Calculations with PBEsol in VASP were made to find at which biaxial strain in the (001) plane the mean nearest-neighbour distance of SnSiO4 (Cmmm) would come to 1.847 Å, with a tolerance of 0.001 Å. Calculations could be performed at -0.5, 0, +0.5 and +1 %, and at these settings alone.

Starting at 0 %, the calculation gave 1.839 Å. So far the result had been too low. It is known that stretching a crystal usually moves its atoms apart. The search therefore moved to +1 %, and this gave 1.848 Å. It fell within the tolerance, so the search stopped at this point. By interpolation between the runs, exactly 1.847 Å corresponded to about +0.889 %.